Looking for a maximum zone-centre phonon frequency without LO shift of 601 cm⁻¹ within 10 cm⁻¹ among 12 crystals of space group Pnnm, calculating one candidate at a time with PET-MAD-S 1.6 in UPET 0.3.1. For a start, here is the bulk modulus of each candidate from earlier calculations.

| candidate | bulk modulus (GPa) |
|---|---|
| Zn2C | 132 |
| OsSe2 | 166 |
| FeSe2 | 117 |
| WMoN2 | 327 |
| RuAs2 | 145 |
| VMoN2 | 294 |
| RuBi2 | 102 |
| RuSe2 | 136 |
| ZrMoN2 | 280 |
| NbMoN2 | 295 |
| OsAs2 | 162 |
| TaMoN2 | 278 |

Among crystals of space group Pnnm, a higher bulk modulus mostly goes with a higher maximum zone-centre phonon frequency without LO shift in earlier results. We use that to guide the choice.

Starting with FeSe2: 299 cm⁻¹. That falls short. Trying a higher bulk modulus with ZrMoN2 (280 GPa) gives 582 cm⁻¹. Going by a linear estimate, the target sits at a bulk modulus of about 291 GPa. We ran VMoN2 (294 GPa), the closest left, and got 607 cm⁻¹. This is the crystal we were looking for, found after three runs.